Finding the strain along [11-20] under uniaxial stress that gives Sc6NiTe2 (P-62m) the wanted density of states near the Fermi level

We seek the strain along [11-20] under uniaxial stress at which Sc6NiTe2 (P-62m) attains a density of states near the Fermi level of 1.14 states/eV per atom to within 0.01 states/eV per atom, determining it through LDA calculations in CP2K. Only the settings -2.4, -1.6, -0.8 and 0 % are accessible to the calculations, which restricts the comparison to these points.

The search begins at -0.8 %, where the result is 1.21 states/eV per atom. This value is too high, and since a single run cannot show which direction to take, a second run is made at -2.4 %, giving 1.14 states/eV per atom. Since this meets the target of 1.14 states/eV per atom within the tolerance, the search ended here, having required two runs in all.